Task: among 12 crystals of space group C2/m that contain tin, find one with a mean nearest-neighbour distance of 3.316 Å, within 0.040 Å. Method: PET-MAD-S 1.6. Program: UPET. One candidate per run. For every candidate, the mean atomic mass is known in advance. It is listed below.

| candidate | mean atomic mass (u) |
|---|---|
| Ti2WSnS8 | 54.6 |
| Sn5PbTe6 | 130.5 |
| Ti5SnN6 | 36.8 |
| CdSn5Se6 | 98.3 |
| Ge3SnSe4 | 81.6 |
| Sn5PbS6 | 82.8 |
| Sn5PbSe6 | 106.2 |
| ZrHf2SnS8 | 68.6 |
| In2Sn | 116.1 |
| Ba2GeSnF12 | 43.4 |
| SiGe2Sn | 73.0 |
| Ge4Sn | 81.8 |

For crystals of space group C2/m that contain tin, earlier results link mean atomic mass and mean nearest-neighbour distance. A higher mean atomic mass mostly comes with a larger mean nearest-neighbour distance. The choice below follows this.

The search starts with ZrHf2SnS8. Result: 2.558 Å. Too low. So the next candidate has a higher mean atomic mass. This is In2Sn, at 116.1 u. Result: 3.303 Å. This is the crystal we were looking for. No further candidate is needed.